A crystal with a set effective hole mass, chosen from crystals of space group Fmmm

The effective hole mass of 14 crystals of space group Fmmm is calculated one by one with PBEsol in VASP 6.6.1 until one comes within 0.06 mₑ of 1.37 mₑ.

Values of the band gap for all candidates come from earlier calculations and are shown here.

| candidate | band gap (eV) |
|---|---|
| BaTeSe | 0.321 |
| Cs2Pb2I3Br2Cl | 1.255 |
| Cs2AgAuBr2Cl4 | 0.460 |
| Ba2ZrHf2TiPb2O12 | 2.761 |
| GaTlSeS | 0.345 |
| Rb2Pt3Se4 | 0.938 |
| ZrSi4GeSn2O16 | 2.402 |
| TiSiO4 | 3.424 |
| Cs2Pt3S4 | 1.543 |
| Rb2Pt3S4 | 1.327 |
| Y2Sc4AlGaN8 | 0.362 |
| Ca5Mg3C16 | 1.685 |
| Ca3Mg5C16 | 1.663 |
| Cs2Pb2IBr2Cl3 | 1.490 |

The search is guided by earlier results for crystals of space group Fmmm, in which those with a larger band gap mostly also have a larger effective hole mass. For the first candidate, Rb2Pt3Se4, the calculated effective hole mass is 0.65 mₑ. The result is too low. Turning to a larger band gap, the next candidate is Ca5Mg3C16 (1.685 eV), which gives 1.84 mₑ. The last two results, joined by a straight line, point to a band gap of about 1.390 eV. Running Rb2Pt3S4 (1.327 eV), the nearest remaining, gives 1.00 mₑ. A straight line through the last two results puts the target at a band gap of about 1.485 eV. Of the candidates left, Cs2Pb2IBr2Cl3 comes nearest (1.490 eV), and it gives 0.15 mₑ. The result for Cs2Pb2IBr2Cl3 moved away from the target, against the rule of thumb, so the band gap is not all that counts. The search continues. With the value too low, a candidate with a larger band gap follows. Ca3Mg5C16, whose band gap is 1.663 eV, gives 1.33 mₑ. The crystal therefore meets the condition, and no further candidates need to be checked.